## Searching crystals that contain strontium for a desired maximum zone-centre phonon frequency without LO shift

Using PET-OMat-S in UPET 0.3.1, we went through 11 crystals that contain strontium one candidate at a time, looking for one with a maximum zone-centre phonon frequency without LO shift of 211.80 cm⁻¹, within 20.00 cm⁻¹. The bulk modulus of each candidate is known from earlier calculations and is listed below.

| candidate | structure | bulk modulus (GPa) |
|---|---|---|
| Sr2FeSeO6 | Fm-3m | 125.6 |
| SrZnO2 | P4/mmm | 97.5 |
| Sr2TiNbO6 | P4/mmm | 167.8 |
| SrCd3Se4 | Pm-3m | 53.2 |
| Sr2HfPbO6 | P4/mmm | 133.2 |
| BaSrCd4Sb4 | P2/m | 35.6 |
| SrTiNi2Bi2 | R3m | 60.6 |
| BaSrMn2O6 | Fm-3m | 110.7 |
| SrZn3Ga | I4mm | 45.7 |
| SrY2Si2 | P4mm | 29.1 |
| SrCoF6 | R-3m | 50.4 |

Earlier results for crystals that contain strontium show that those with a higher bulk modulus mostly have a higher maximum zone-centre phonon frequency without LO shift, and we use this to guide the choice among them.

1. Calculating BaSrCd4Sb4 first, we find a maximum zone-centre phonon frequency without LO shift of 128.47 cm⁻¹.
2. The result falls short of the target, which points to a higher bulk modulus. We therefore take SrCd3Se4 (53.2 GPa) and obtain 209.89 cm⁻¹.

This meets the target of 211.80 cm⁻¹ within the tolerance, so the search ends with this crystal.